The task: find the strain along [001] under uniaxial stress at which ScInN2 (P4/mmm) has a uniaxial stress of −1.846 GPa, give or take 0.300 GPa. Calculations with r2SCAN, run in VASP, will answer it. In this tutorial, the only settings we can run are -1, -0.5, +0.5 and +1 %.

At +0.5 %, the first run comes out at 1.191 GPa.

So far the value is too high. Since more stretching needs more tensile stress, the next setting should lie on the side this points to, so we try −0.5 %. It gives −1.247 GPa.

Since the last step helped but did not go far enough, we continue to −1 %, which yields −2.572 GPa.

At the end we have to accept that no setting fits. The target, −1.846 GPa, falls between the results for the neighbouring settings −1 % and −0.5 %, and neither is within the tolerance. Closest is −0.5 %, at −1.247 GPa. If we join the two results with a straight line, it crosses the target at about −0.73 %.